Calculations with UPET, using PET-OMat-S, are performed candidate by candidate in order to find which of 12 crystals of the Cu3Au type that contain copper has a transverse speed of sound of 2.404 km/s, within 0.040 km/s. For each candidate the volume per atom has been computed before, and the results are set out here.

```
candidate  volume per atom (Å³)
CuAg3                    16.376
CuIr3                    14.110
Li3Cu                    15.039
Cu3Pt                    12.838
Al3Cu                    15.039
CoCu3                    11.632
Cu3Ge                    12.786
Cu3Ir                    12.576
CuAu3                    16.476
NiCu3                    11.483
Cu3Au                    13.382
Cu3Ag                    13.313
```

The choice is guided by earlier results for crystals of the Cu3Au type that contain copper, in which the transverse speed of sound is mostly lower where the volume per atom is larger.

1. For NiCu3, the first crystal calculated, the transverse speed of sound is 2.550 km/s.
2. As the result exceeds the target, the next candidate should have a larger volume per atom. CoCu3, with 11.632 Å³, yields 2.425 km/s.

This is the crystal that was sought, and the search ends after two runs.